The aim is to establish the biaxial strain in the (100) plane for which the in-plane stress of MgZnO2 (P-4m2) lies within 0.300 GPa of 2.842 GPa. To this end, runs at several settings were made with CHGNet 0.3.0 in the chgnet package. It should be understood that results can be obtained solely at -2, -1, +1 and +2 %.

The search begins at -1 %, where the value obtained is -1.702 GPa. The next run uses +2 % and gives 3.523 GPa. This setting was chosen because the value so far was too low, and more stretching needs more tensile stress. The runs at -1 % and +2 % enclose the target. At +1 %, lying between these settings, the value is 1.823 GPa. The search ends without a setting that satisfies the tolerance. The closest result, 3.523 GPa, belongs to +2 %. The target of 2.842 GPa lies between the results for +1 % and +2 %, and a straight line between them meets it at about +1.6 %.